The aim is to find the strain along a shortest lattice vector under uniaxial stress that brings the mean nearest-neighbour distance of WMoTe4 (single layer) to 2.7176 Å, within 0.0007 Å. This is done by a sequence of calculations with PBE in GPAW 26.7.0. The settings open to calculation are restricted to 0, +1.5, +3 and +6 %.

At 0 %, the first run yields 2.7314 Å. A value that is too high was obtained in the first run, which used the end point of the range of settings. The remaining settings all lie on one side of it, and +1.5 % is taken next. It gives 2.7288 Å. The last step went in the right direction but not far enough, so the next run is made at +3 %. It gives 2.7250 Å. A straight line drawn through the last two points meets the target at about +5.9 %. The next run is carried out at the nearest available setting, +6 %, with the result 2.7171 Å. Since this falls within the tolerance, the search is complete, four runs having been made.

The runs described above are listed in the table below in the order in which they were carried out.

```
strain (%)  mean nearest-neighbour distance (Å)
0                                        2.7314
1.5                                      2.7288
3                                        2.7250
6                                        2.7171
```